Using PBE in CP2K 2026.2, we look for the pressure that brings the density of Li2O (antifluorite) to 2.19 g/cm³, within 0.01 g/cm³. We're limited here, because the only settings available for a run are 0, 2.5, 5 and 10 GPa.

Our opening run at 0 GPa yields 1.96 g/cm³.
What we have so far is too low. Physics helps here: pressure raises the density. Following that, the next setting is 2.5 GPa, and it gives 2.03 g/cm³.
From the last two runs, a straight line suggests about 8.2 GPa. So 10 GPa is next, being the nearest we have, and it comes out at 2.19 g/cm³.
So we have hit the target of 2.19 g/cm³ within the tolerance, and it took three runs in total.